### Target ionisation energy within films with (110) faces that contain chlorine

The task is to find, among 13 films with (110) faces that contain chlorine, one whose ionisation energy is 6.182 eV within 0.100 eV. Calculations use HSE06@PBE in GPAW, one crystal at a time. The geometries come from an earlier relaxation with PBEsol. The band gap of each candidate, known from earlier calculations:

```
candidate          crystal structure                    film  band gap (eV)
LiCl(110)                          –  7 Å, Li at the surface          6.391
CsKCl2(110)                        –  9 Å, Cs at the surface          5.067
Li3Al3Cl2F10(110)                  –  9 Å, Cl at the surface          6.781
CsTlICl(110)                    P4mm                  10.2 Å          3.414
RbKCl2(110)                        –  9 Å, Rb at the surface          5.606
Rb4HCl3(110)                  P4/mmm                  16.1 Å          3.849
CsCl(110)                  CsCl type                   8.6 Å          5.562
LiAgCl2(110)                  P4/mmm                   8.0 Å          2.859
CsRbCl2(110)                  P4/mmm                   6.7 Å          5.773
ZnCl2(110)                     I-42d                   9.7 Å          5.286
CsSrCl3(110)                    Cmcm                   8.3 Å          6.106
Na3Li3I2Cl4(110)                P2/m                   3.5 Å          4.632
Cs2HfCl6(110)                  Fm-3m                  10.9 Å          5.676
```

Guide for films with (110) faces that contain chlorine, from earlier results: a larger band gap mostly comes with a higher ionisation energy.

The first candidate is Cs2HfCl6(110). Its ionisation energy comes out at 8.123 eV.

That is too high, so a crystal with a smaller band gap is next: Rb4HCl3(110), at 3.849 eV. It gives 4.641 eV.

A straight line through the last two results puts the target at a band gap of about 4.658 eV. Of those left, Na3Li3I2Cl4(110) comes nearest (4.632 eV) and gives 6.884 eV.

After three runs, the search stops without a result. The results so far and the rule behind the search put the band gap of the wanted crystal between 3.849 eV and 4.632 eV. No untried candidate lies in that range. The closest result was Na3Li3I2Cl4(110), with 6.884 eV.